A screen of crystals that contain tin for a chosen minimum direct gap

The aim was to identify which of 10 crystals that contain tin had a minimum direct gap of 2.061 eV within 0.100 eV. Candidates were calculated one after the other with rSCAN in VASP. The calculations were carried out on structures relaxed with PBE.

The following table contains the mean atomic mass of all candidates, which was known in advance.

| candidate | mean atomic mass (u) |
|---|---|
| GeSnTeS (Cm) | 88 |
| MgSnSeS (R3m) | 64 |
| HfSnO4 (P2/c) | 60 |
| CaSnO3 (cubic perovskite) | 41 |
| SrSn2PbO6 (Pmm2) | 63 |
| SnO2 (P6_3/mmc) | 50 |
| SnPb5Se2S4 (C2/m) | 120 |
| SnPb2S4 (Ama2) | 94 |
| Sn2PbTe2Se (P3m1) | 130 |
| Sr2SnS4 (Ama2) | 60 |

For crystals that contain tin, earlier results indicated that the minimum direct gap was mostly smaller when the mean atomic mass was higher. The choice of candidates followed this trend.

First, 0.568 eV was obtained for GeSnTeS. As the result was too low, SnO2 followed, with a lower mean atomic mass of 50 u. It gave 2.017 eV. The search among crystals ended here, as this candidate matched the target within the tolerance.